This entry follows a search through 10 films that contain titanium for a net spin moment per atom of 0.44 μB, within 0.01 μB. Each candidate is calculated in turn with LDA, using SIESTA. For the structures, we relied on a prior relaxation with PBE.

The table below lists the density of states near the Fermi level of each candidate, as found in earlier calculations.

```
candidate,crystal structure,film,DOS within 0.2 eV of the Fermi level (states/eV per atom)
TiRuO4(010),Cmmm,13.3 Å,0.63
Ti2CrN3(110),I4/mmm,8.4 Å,0.31
TiPtSi2(010),–,"7 Å, Ti at the surface",0.74
TiWCN(11-20),P3m1,8.7 Å,0.69
Ti2Nb4C3(10-10),–,"8 Å, Ti at the surface",0.99
Ti2Ta3W5(010),–,"12 Å, Ti at the surface",1.16
TiAlFe2(110),–,"8 Å, Ti at the surface",1.11
TiVO4(100),I-4m2,5.7 Å,0.37
TiTaO4(010),Cmmm,3.4 Å,0.39
TiFe2Mo(110),P4/mmm,4.2 Å,0.94
```

The choice is guided by earlier results for films that contain titanium, where the net spin moment per atom is mostly smaller when the density of states near the Fermi level is higher.

The search begins with TiFe2Mo(110), at 0.00 μB. Since that is too low, we pick TiVO4(100), whose density of states near the Fermi level is lower at 0.37 states/eV per atom. Its result is 0.13 μB. That is too low, so next comes a crystal with a lower density of states near the Fermi level: Ti2CrN3(110), at 0.31 states/eV per atom. It gives 0.44 μB. That matches the target of 0.44 μB, so the search ends here.